**A search over crystals with the rock-salt structure that contain tellurium for a target density of states near the Fermi level**

We have 8 crystals with the rock-salt structure that contain tellurium. We want one with a density of states near the Fermi level of 0.62 states/eV per atom, give or take 0.10 states/eV per atom. Each candidate is calculated separately with LDA in VASP.

We start from what earlier calculations give us. That is the volume per atom of every candidate, listed below.

| candidate | volume per atom (Å³) |
|---|---|
| LaTe | 32.0 |
| CdTe | 26.3 |
| GaTe | 23.8 |
| CeTe | 29.7 |
| HgTe | 26.5 |
| ZnTe | 22.1 |
| ThTe | 30.0 |
| SmTe | 30.8 |

Here is a rule of thumb for crystals with the rock-salt structure that contain tellurium. When the volume per atom is larger, the density of states near the Fermi level is mostly higher, too. Earlier results support this, and we use it to choose.

The first candidate is CeTe. Its density of states near the Fermi level comes out at 3.74 states/eV per atom.

That is too high. So we want a crystal whose volume per atom is smaller. We take ZnTe, with a volume per atom of 22.1 Å³. It gives 0.49 states/eV per atom.

The value is below the target. Next comes a crystal with a larger volume per atom: CdTe, at 26.3 Å³. Its result is 0.45 states/eV per atom.

With CdTe, we got further from the target. The rule of thumb did not hold here. The volume per atom clearly is not the whole story. We fell short. So we pick HgTe, which has a larger volume per atom of 26.5 Å³. The result is 0.55 states/eV per atom.

That result falls inside the tolerance. The search ends here with this crystal, after four runs.